To find the share of P replaced by As that brings the lattice parameter b of Fe3NiP2 (Pmn2_1) to 5.934 Å (tolerance 0.010 Å), we ran a series of MACE-MPA-0 calculations in MACE. Only the settings 0, 25, 50 and 75 % are accessible in the present set of runs.

At 25 %, the initial calculation yields 5.722 Å. The value falls short of the target, and with a single run the direction is unknown. At 50 %, a second calculation gives 5.889 Å. The last step went in the right direction but not far enough, so we continued to 75 %, which gives 5.934 Å. This lies within the tolerance, and the search for 5.934 Å ended after three runs.